Which pressure gives Al2GaAs2P (P3m1) a band gap of 1.81 eV, to within 0.01 eV? Runs with G0W0@PBE in VASP settle the question. Before these calculations, another method, PBEsol, relaxed the structures. For this task, you pick your runs from 0, 1.5, 3 and 6 GPa and from nothing else.

Run one uses 6 GPa and returns 1.74 eV. Since the first run sits at an end of the available range and falls short of the target, the search continues on the one side that is left. The next run uses 3 GPa and gives 1.79 eV. From a linear estimate, the target lies at about 1.8 GPa. You run the nearest setting, 1.5 GPa, which gives 1.81 eV. That meets the target within the tolerance. The search ends here, after three runs.